At which pressure does the volume per atom of MgAgSb (half-Heusler) reach 21.6 Å³, within 0.1 Å³? Calculations with PBEsol in VASP 6.6.1 answer this. Runs can only be done at 0, 1.5, 3 and 6 GPa. Nothing in between is available.

The search begins at 1.5 GPa, with a result of 22.1 Å³.
We know that pressure lowers the volume per atom. With the value so far too high, the next setting to try is 6 GPa. It gives 21.0 Å³.
From a linear estimate through the last two points, the target lies near 3.5 GPa. The closest available setting, 3 GPa, yields 21.7 Å³.
That is close enough to the target of 21.6 Å³, so the search stops here after three runs.